## Finding the strain along [110] under uniaxial stress that gives Ba2SnO4 (I4/mmm) a chosen maximum zone-centre phonon frequency without LO shift

This entry seeks the strain along [110] under uniaxial stress at which Ba2SnO4 (I4/mmm) has a maximum zone-centre phonon frequency without LO shift of 625.15 cm⁻¹. A deviation of 2.00 cm⁻¹ is accepted. The runs use PBEsol in VASP. Each run must use one of the settings -1, 0, +1 and +2 %.

The first run, at +2 %, gives 584.27 cm⁻¹. The opening run used the extreme setting at one end. Its value lay below the target. The remaining candidates all lie on one side of it. Of these, 0 % comes next. It yields 607.83 cm⁻¹. Drawing a straight line through the last two results gives about −1.5 %. The closest setting available is −1 %. It yields 624.65 cm⁻¹. This value counts as a match for the target of 625.15 cm⁻¹. The search ends here.